## Which strain along [001] under uniaxial stress gives Al4SbAs3 (P-43m) the uniaxial stress we want

Here's the question. At what strain along [001] under uniaxial stress does the uniaxial stress of Al4SbAs3 (P-43m) reach −1.89 GPa, within 0.20 GPa? We answer it with PBE calculations in GPAW. Runs are possible at -3, -1.5, +1.5 and +3 %. That's the full list.

First run: −1.5 %. Result: −0.96 GPa. The last value was too high. We know more stretching needs more tensile stress. That tells us the side to search. −3 % is next, and it gives −1.87 GPa. This one is within the tolerance. So we are finished. It took two runs.